The question is at which strain along [111] under uniaxial stress the transverse strain of ZnS (zinc blende) reaches 0.26 %, within 0.06 %. Calculations with Stillinger-Weber in LAMMPS 22 Jul 2025 answer it. Runs are available only at -1.5, -0.75, +0.75 and +1.5 %.

The first setting is +1.5 %. It gives −0.50 %. The next run uses +0.75 % and gives −0.30 %. This choice follows from the last result, which was too low, and from the fact that a crystal that is stretched in one direction usually shrinks across it. By a linear estimate from the last two runs, the target lies at about −1.35 %. The next run is at −1.5 %, the closest setting. It gives 0.60 %. A straight line through the last two points crosses the target at about −0.65 %. The run at −0.75 %, the nearest setting, gives 0.30 %. This is within the tolerance. The search ends here.

The following table gives every run in this section, in the order in which it was carried out.

```
strain (%),transverse strain (%)
1.5,-0.50
0.75,-0.30
-1.5,0.60
-0.75,0.30
```